## The density of states near the Fermi level of films with (110) faces and the search for a target value

The question is which of 9 films with (110) faces has a density of states near the Fermi level within 0.030 states/eV per atom of 0.696 states/eV per atom. Calculations with r2SCAN+D3(BJ)-ATM in the unnamed code are made for one candidate after another. The table below lists the mean nearest-neighbour distance for each candidate. The values come from earlier calculations.

| candidate | crystal structure | film | mean nearest-neighbour distance (Å) |
|---|---|---|---|
| TiWSi2Ge2(110) | F222 | 8.2 Å | 2.5073 |
| IrO2(110) | Pa-3 | 8.6 Å | 1.9438 |
| Sc5As4Se(110) | I4/m | 12.1 Å | 2.6140 |
| ZrTiC2(110) | P4/mmm | 15.9 Å | 2.2146 |
| PdPt2(110) | I4/mmm | 5.9 Å | 2.7218 |
| HfTaNbC3(110) | I4mm | 9.0 Å | 2.1601 |
| TiAl2Ag(110) | P4/mmm | 6.1 Å | 2.7637 |
| Mo(110) | bcc | 15.5 Å | 2.6774 |
| VO2(110) | P4_2/mnm | 12.8 Å | 1.8268 |

Within films with (110) faces, earlier results show a trend. Those whose mean nearest-neighbour distance is larger mostly have a density of states near the Fermi level that is higher. This trend guides which candidate is taken next.

The first candidate is IrO2(110). Its density of states near the Fermi level comes out as 0.645 states/eV per atom. A result that is too low calls for a larger mean nearest-neighbour distance. The candidate HfTaNbC3(110) has 2.1601 Å. It yields 0.227 states/eV per atom. The rule of thumb fails for HfTaNbC3(110), whose result moved away from the target. The mean nearest-neighbour distance does not determine everything. Being below the target, this calls for a candidate with a larger mean nearest-neighbour distance. TiWSi2Ge2(110), at 2.5073 Å, gives 0.451 states/eV per atom. Since the result is too low, Mo(110) is chosen next for its larger mean nearest-neighbour distance of 2.6774 Å. It yields 0.684 states/eV per atom. The result meets the target of 0.696 states/eV per atom within the tolerance. This crystal is the one sought, and the search ends after four runs.